The question is at which strain along [010] under uniaxial stress the mean nearest-neighbour distance of Ga3InAs3P (Pmm2) reaches 2.4540 Å, to within 0.0020 Å. Calculations with Quantum ESPRESSO 7.5 at the PBE level are used to answer it. Calculations are, however, available only at -3, -1.5, 0, +1.5 and +3 %, so the answer must be drawn from these settings alone.

We begin at -3 %, which gives 2.4428 Å.

It is known that stretching a crystal usually moves its atoms apart. As the result obtained so far is too low, the search moves accordingly to -1.5 %, where the value is 2.4529 Å.

The target of 2.4540 Å is thereby met to within the tolerance, and the search stops here.